# Finding a crystal with a target electron affinity among films with (110) faces

This search asks which of 11 films with (110) faces reaches an electron affinity of 3.40 eV, with a tolerance of 0.06 eV. The calculations use PBEsol in GPAW and treat the candidates one by one.

The band gap of each candidate is already known from earlier calculations, and the table below lists it.

| candidate | crystal structure | film | band gap (eV) |
|---|---|---|---|
| Ge(110) | diamond | 6.0 Å, H-capped | 1.13 |
| RbCl(110) | CsCl type | 11.0 Å | 4.32 |
| ScP(110) | rock salt | 3.7 Å | 0.66 |
| AlSb(110) | zinc blende | 17.4 Å | 0.59 |
| ZnTe(110) | zinc blende | 10.7 Å | 1.72 |
| Cs2NaInCl6(110) | Fm-3m | 14.8 Å | 2.92 |
| Si4SbN3O2(110) | – | 9 Å, Sb at the surface | 0.67 |
| SnSiO4(110) | C222_1 | 5.1 Å | 2.69 |
| Ge2Sb2Te5(110) | P-1 | 10.1 Å | 0.24 |
| CdGeP2(110) | I-42d | 6.1 Å | 0.56 |
| HfSiO4(110) | I4_1/amd | 4.7 Å | 3.98 |

Earlier work on films with (110) faces shows a trend that helps here, since a larger band gap tends to come with a smaller electron affinity. Following this trend, we can pick the next candidate more sensibly.

To get started, we calculate Ge2Sb2Te5(110) and obtain 4.46 eV.

Since the result is too high, the next candidate should have a larger band gap. Ge(110), at 1.13 eV, gives 3.43 eV.

That is close enough to 3.40 eV, which makes this crystal the one we wanted. We needed two runs to find it.